For MgCdS2 (P3m1), I searched for the strain along [0001] under uniaxial stress that sets its volume per atom to 23.51 Å³, within 0.02 Å³, using PBE+D3(BJ) in Quantum ESPRESSO. I could only run the calculations at -1.5, 0, +1.5 and +3 %, so the answer has to come from those settings.

The first calculation, at 0 %, comes out at 23.62 Å³.

So far the value was too high. It is well established that stretching a crystal usually gives it more volume, so the next setting to try was -1.5 %, and it gave 23.50 Å³. Since this is within the tolerance, there was no need for another run.